At which thickness of a film with (110) faces does the minimum direct gap of GaAs (zinc blende) come to 0.9 eV, within 0.1 eV? This was answered with PBE calculations in GPAW 26.7.0. Runs were possible only at 4.1, 8.1, 12.2 and 16.3 Å.

A first calculation at 16.3 Å returned 0.7 eV.
The search opened at an extreme setting. The value there was under the target, so the next run moved inward to 8.1 Å, which yielded 1.1 eV.
With the target between the values at 8.1 Å and 16.3 Å, the next setting was 12.2 Å. It returned 0.9 eV.
As this lay within the tolerance, the search stopped here, having used three runs.